**Target density of NbWS4 (Pm): scan over share of S replaced by Se**

This search looked for the share of S replaced by Se at which NbWS4 (Pm) had a density of 7.3 g/cm³, within 0.1 g/cm³. All runs used PBE+D3(BJ) in VASP. Runs were limited to 0, 25, 50, 75 and 100 %, and the answer was sought among these settings only.

Starting at 25 %, the calculation returned 6.8 g/cm³.

This came out too low, but one run alone did not show the direction, so a second run followed at 75 %, giving 7.7 g/cm³.

From the last two runs, a linear estimate placed the target near 53 %. We used the closest available setting, 50 %, and obtained 7.2 g/cm³.

The value fell within the tolerance around the target of 7.3 g/cm³, which ended the search.

The following table records every run, in the sequence in which it was done.

```
share replaced (%)  density (g/cm³)
25                              6.8
75                              7.7
50                              7.2
```